## Searching crystals of space group P3m1 for a wanted effective hole mass

This entry searches 9 crystals of space group P3m1 for one with an effective hole mass of 0.202 mₑ, allowing 0.020 mₑ. I calculate candidates in turn with PW91, using VASP 6.6.1. These calculations start from structures relaxed earlier with PBEsol. For each candidate, the table below lists the band gap from earlier calculations.

| candidate | band gap (eV) |
|---|---|
| Si9GePb2C12 | 1.9 |
| ScAlAsN | 0.9 |
| YAlAsN | 1.7 |
| Zn6Cd2SeS7 | 1.4 |
| ZnCd3Se4 | 0.7 |
| ScAlIn4N6 | 0.7 |
| Si9Ge2PbC12 | 1.6 |
| Mg3Zn5O8 | 1.4 |
| Al3SbAs2 | 0.8 |

The choice is guided by earlier results for crystals of space group P3m1. In these, crystals with a larger band gap mostly also have a larger effective hole mass.

I start with Si9Ge2PbC12, which gives 0.849 mₑ. Above target. The next choice is ZnCd3Se4, with a smaller band gap of 0.7 eV, giving 0.202 mₑ. So this is the crystal that fits the target of 0.202 mₑ. The search ends after two runs.